This part asks at which pressure the volume per atom of ZrRuPb2O6 (Fm-3m) comes to 12.785 Å³, with a tolerance of 0.030 Å³. To answer this, calculations were run with r2SCAN in VASP 6.6.1. Calculations can only be carried out at the following settings: 0, 2, 4 and 8 GPa.

A first run is made at 0 GPa, and it gives 13.294 Å³. The current result is too high. From physics it is known that pressure lowers the volume per atom. Following this, the next run used 4 GPa and gave 13.023 Å³.

Drawing a straight line through the last two results puts the target at about 7.5 GPa. The closest available setting is 8 GPa, and there the value is 12.779 Å³. This meets the target of 12.785 Å³ within the tolerance, and the search ends.